# The volume per atom of CdTe (zinc blende) as a function of biaxial strain in the (001) plane

At which biaxial strain in the (001) plane does the volume per atom of CdTe (zinc blende) come to 35.567 Å³, within 0.030 Å³? We answer this with calculations using r2SCAN in VASP 6.6.1. The settings available for the runs were -1.5, -0.75, 0, +0.75 and +1.5 %, and no others.

The search begins at 0 %, with a result of 35.258 Å³. The value so far is too low. Since stretching a crystal usually gives it more volume, the next setting should lie on the side that corrects this, so we try +0.75 %, which gives 35.425 Å³. From the last two runs, a linear estimate gives about +1.39 %. We take the nearest available setting, +1.5 %, and obtain 35.578 Å³. With this result inside the tolerance, we can stop the search.

The table below lists all the runs described above, in the order in which they were made.

```
strain (%)	volume per atom (Å³)
0	35.258
0.75	35.425
1.5	35.578
```